Candidates: 12 crystals that contain silicon. Target volume per atom 20.358 Å³ ± 0.200 Å³. One calculation per candidate, Tersoff, LAMMPS 22 Jul 2025. Listed below: candidates and mean atomic mass (known beforehand).

```
candidate       mean atomic mass (u)
SiO2 (I-4)                     20.03
Si3Ge7 (R3m)                   59.27
SiGe2 (C222_1)                 57.78
SiGe (C2/m)                    50.36
Si5Ge3 (P-43m)                 44.79
SiO2 (I-42d)                   20.03
SiGe2 (Imm2)                   57.78
Si3Ge (P2/m)                   39.22
Si5Ge (Pmma)                   35.51
Si3Ge5 (Pm)                    55.93
SiGe5 (P3m1)                   65.21
Si5Ge3 (Pmm2)                  44.79
```

For crystals that contain silicon, earlier results give a trend: where the mean atomic mass is higher, the volume per atom is mostly larger. The choice of candidates follows this.

The first candidate, SiGe5, gives 22.163 Å³. Above target. The next candidate, SiGe, has a lower mean atomic mass of 50.36 u and returns 21.274 Å³. From the last two results, linearly, target at mean atomic mass ≈ 35.06 u. Si5Ge comes closest with 35.51 u and gives 20.436 Å³. This is the crystal sought. Search closed.